### Finding the share of Te replaced by Se that gives In2TeS4 (I4/m) a set lattice parameter a

Task: find the share of Te replaced by Se at which the lattice parameter a of In2TeS4 (I4/m) reaches 7.32 Å within 0.01 Å, using r2SCAN calculations in VASP 6.6.1. Runs are possible only at 0, 33.3, 66.7 and 100 %.

The first run, at 100 %, gives 7.13 Å. Since the first run, at an end setting, already gave a value that is too low, only one side is left. Next: 66.7 %, giving 7.23 Å. A linear estimate puts the target at about 37 %, so 33.3 % is next and gives 7.32 Å. The result is close enough to 7.32 Å, so the search is complete after three runs.

The runs are listed below in the order in which they were made.

```
share replaced (%)  a (Å)
100                  7.13
66.7                 7.23
33.3                 7.32
```